Adjusting the lattice parameter c of ZnCd2TeSe2 (Cm) by varying the share of Se replaced by S

This section shows how the share of Se replaced by S needed for a lattice parameter c of 10.083 Å in ZnCd2TeSe2 (Cm) can be found by calculation. We accept a deviation of 0.009 Å and use PET-MAD-S 1.6 in UPET. It should be kept in mind that runs are possible at 0, 37.5, 62.5, 87.5 and 100 % and at no other settings.

We begin at 62.5 % and obtain 10.174 Å.
Because the value is too high and one run gives no sense of direction, we make a second run, at 100 %. This gives 10.065 Å.
The target lies between the results at 62.5 % and 100 %, so we next try 87.5 %, which lies between them. It gives 10.087 Å.
The value agrees with the target of 10.083 Å within the tolerance, which concludes the search after three runs.
Interpolating between the calculated points, we expect exactly 10.083 Å at about 89.8 %.